**Matching a required transverse speed of sound within crystals that contain iron**

Which of 15 crystals that contain iron has a transverse speed of sound of 2.02 km/s, within 0.07 km/s? The transverse speed of sound is calculated with PET-OMat-S in UPET for one candidate at a time.

Earlier calculations give the mean nearest-neighbour distance of each candidate, listed in the following table.

\begin{tabular}{lrr}
\hline
candidate & structure & mean nearest-neighbour distance (Å) \\
\hline
Mn2FeCo & Heusler & 2.445 \\
Fe2Ni5Pt & Pmm2 & 2.508 \\
FeSeS & P2\_12\_12 & 2.263 \\
MnFeNi4Pd2 & P4/mmm & 2.584 \\
GaFe & CsCl type & 2.506 \\
FeMoSn & P6\_3/mmc & 2.631 \\
TaFeO4 & P2\_1/c & 1.995 \\
Fe4Te7S & R3 & 2.519 \\
FeAuB8 & C2/m & 1.774 \\
Ta2MnFeO8 & Cm & 1.914 \\
Fe4NiCu2Pt & Amm2 & 2.537 \\
Fe4Co2NiPt & C2/m & 2.532 \\
Fe2SnPbO6 & R3 & 2.052 \\
VMn3Fe4Co4Si4 & P-43m & 2.422 \\
CdFe6Si & R-3m & 2.402 \\
\hline
\end{tabular}

For crystals that contain iron, earlier results indicate that the mean nearest-neighbour distance and the transverse speed of sound mostly move in opposite directions: a larger mean nearest-neighbour distance tends to accompany a smaller value of transverse speed of sound. The choice of candidates follows this.

The calculation for GaFe, taken first, yields 2.56 km/s. This result is too high, so the next candidate has a larger mean nearest-neighbour distance: FeMoSn, with 2.631 Å. It gives 2.00 km/s. This crystal matches the target 2.02 km/s, so the search stops here after two runs.